We want the strain along [001] under uniaxial stress that brings the band gap of ZrHfO4 (P-4m2) to 4.198 eV, to within 0.009 eV. Calculations with PBE in GPAW 26.7.0 are used to find it. The available settings are -1.6, -0.8, 0, +0.8 and +1.6 %. Calculations at any other setting cannot be requested.

A first run at +1.6 % yields 4.301 eV.

The first run used the setting at one end of the available range, and its result was too high. That leaves only the settings on one side, so the workflow moves on to 0 %, which gives 4.261 eV.

Fitting a straight line to the last two runs places the target at about -2.52 %. We take -1.6 %, the nearest available setting, which yields 4.118 eV.

From a straight line through the last two points, the target should lie near -0.70 %. The nearest setting we can use is -0.8 %, and it gives 4.192 eV.

Since this is close enough to 4.198 eV, within the tolerance, no further runs are needed. The search took four runs in total.